# Screening crystals that contain potassium for refractive index

Calculations with r2SCAN in the unnamed code, carried out for one candidate at a time, are used to find which of 10 crystals that contain potassium has a refractive index of 2.0 within 0.1.

The table below lists the minimum direct gap of each candidate, taken from earlier calculations.

```
candidate          minimum direct gap (eV)
K2Li2GeSe4 (Fddd)                     1.92
KMgP (P4/nmm)                         2.35
KNa2SbS4 (I-42m)                      2.50
KNbO3 (Amm2)                          3.40
KTaO3 (R-3)                           5.21
KCdCO3F (P-6m2)                       2.68
K2MgH4 (I4/mmm)                       4.39
ThK2F6 (P-62m)                        7.31
KSbS2 (C2/c)                          1.90
K3TaO8 (I-42m)                        4.11
```

For crystals that contain potassium, previous results show a lower refractive index in most cases where the minimum direct gap is larger. This relation directs the search.

Calculated first, K2Li2GeSe4 has a refractive index of 2.2. A result above the target calls for a crystal with a larger minimum direct gap. The next candidate, KCdCO3F (2.68 eV), gives 1.6. Following a straight line through the two most recent results leads to a minimum direct gap near 2.17 eV. The next candidate is therefore KMgP, at 2.35 eV, giving 2.3. A linear estimate from the last two results puts the target near a minimum direct gap of 2.49 eV. The nearest remaining candidate is KNa2SbS4, at 2.50 eV, which yields 2.0. The result matches the target of 2.0 within the tolerance, so this is the crystal that was looked for.